Among 12 crystals of space group I4mm that contain silicon, a crystal is sought whose mean nearest-neighbour distance is 2.323 Å, to within 0.010 Å. For this purpose the mean nearest-neighbour distance is calculated candidate by candidate with PBEsol using CP2K 2026.2. The following table gives the mean atomic mass of the candidates, which is available before any calculation is made.

```
candidate   mean atomic mass (u)
CoPtRuSi6                     58
LaCo2SiGe                     71
VSiGe                         51
CoNiRuSi6                     43
CoW2Si3Ge3                    81
TaW2Si3Ge3                    95
SrPtSi3                       73
MoSiGe                        66
VW2Si3Ge3                     80
HfW2Si3Ge3                    94
LaRhSi3                       65
NbW2Si3Ge3                    85
```

The selection makes use of the observation, from earlier results for crystals of space group I4mm that contain silicon, that a higher mean atomic mass is mostly accompanied by a larger mean nearest-neighbour distance. The calculation is first performed for HfW2Si3Ge3, yielding a mean nearest-neighbour distance of 2.666 Å. To lower the result, a crystal with a lower mean atomic mass is required, and VSiGe, with 51 u, is selected. It gives 2.588 Å. A crystal with a lower mean atomic mass is needed because the last value is too high. The choice falls on CoNiRuSi6 (mean atomic mass 43 u), which gives 2.329 Å. This crystal meets the target of 2.323 Å within the tolerance and is thus the one that was sought. The search required three runs.